**Mean nearest-neighbour distance of NaIn2AgS4 (C2/m) as a function of pressure**

For NaIn2AgS4 (C2/m), the pressure is varied until the mean nearest-neighbour distance is within 0.0009 Å of 2.6475 Å. The runs use PBEsol in Quantum ESPRESSO. The available settings are limited to 0, 1, 2 and 3 GPa.

At 0 GPa, the first calculation gives 2.6510 Å. The last result is too high. Given that pressure usually brings the atoms closer together, the search moves to 2 GPa. This setting yields 2.6405 Å. The last two runs define a straight line that meets the target at about 0.7 GPa. Running at the nearest available setting, 1 GPa, gives 2.6471 Å. With this result the target of 2.6475 Å is met within the tolerance, after three runs in total.

The table below lists all runs described above in the order they were performed.

```
pressure (GPa),mean nearest-neighbour distance (Å)
0,2.6510
2,2.6405
1,2.6471
```